Calculations with optB88-vdW in VASP, made one candidate at a time, are used to find which of 10 crystals that contain iron reaches a net spin moment per atom of 1.599 μB, within 0.040 μB. Each structure had first been relaxed with PBE, a separate method from that used for the calculations themselves.

Here are the candidates alongside their density of states near the Fermi level, as found in earlier calculations.

| candidate | structure | DOS within 0.2 eV of the Fermi level (states/eV per atom) |
|---|---|---|
| FeNi6Pt | P4/mmm | 1.288 |
| Fe2NiAu | P2/m | 0.884 |
| Fe5Ni | Cmmm | 0.954 |
| Fe3NiB4 | Pm | 0.594 |
| TiFeO3 | R-3 | 0.462 |
| Fe2Ni5 | Immm | 1.057 |
| FeB | Pnma | 0.819 |
| Fe2Co2N | P4/mmm | 0.989 |
| Fe2NiPt | P2/m | 0.905 |
| LaYFe2O6 | P4/mmm | 0.547 |

Looking at earlier results for crystals that contain iron, a higher density of states near the Fermi level generally comes with a larger net spin moment per atom. This trend, limited to crystals that contain iron, shapes the search.

Beginning with LaYFe2O6, we obtain a net spin moment per atom of 0.538 μB. The result falls short, pointing to a crystal with a higher density of states near the Fermi level. We take Fe5Ni, at 0.954 states/eV per atom, and obtain 2.259 μB. A linear estimate from the two latest results places the target at about 0.798 states/eV per atom in density of states near the Fermi level. FeB, at 0.819 states/eV per atom, is the closest remaining candidate, giving 0.571 μB. A straight line through the last two results puts the target at a density of states near the Fermi level of about 0.901 states/eV per atom. The nearest of the remaining candidates is Fe2NiPt, at 0.905 states/eV per atom, and it gives 1.579 μB. With that result, the search has found its crystal, after four runs.